At which biaxial strain in the (001) plane does the density of In2CO (P4/mmm) reach 7.83 g/cm³, to within 0.02 g/cm³? We answer this with PBE calculations in VASP. Keep in mind that runs can be done only at -2, -1, 0, +1 and +2 %.

The first run, at 0 %, gives 7.73 g/cm³. The value so far is too low. Since stretching a crystal usually lowers its density, the next run uses -1 %, which gives 7.83 g/cm³. This is within the tolerance, so the search ends here.